Which pressure gives Ni2CuSn (Amm2) a density of 9.466 g/cm³? A deviation of up to 0.020 g/cm³ is accepted. The density is calculated with PBE in the unnamed code. The choice of setting is limited to 0, 1.5, 3, 4.5 and 6 GPa.

Start at 0 GPa. This gives 9.249 g/cm³.

The result is too low, and pressure raises the density. So 1.5 GPa is the next setting. It yields 9.342 g/cm³.

By a linear estimate, the target lies at about 3.5 GPa. The closest available setting is 3 GPa, and it gives 9.431 g/cm³.

The direction was right, the step too small. Next is 4.5 GPa, which gives 9.518 g/cm³.

Between 3 GPa and 4.5 GPa there is no further setting to try. Their results enclose 9.466 g/cm³ but lie outside the tolerance. 3 GPa comes closest, with 9.431 g/cm³. Interpolating gives roughly 3.6 GPa.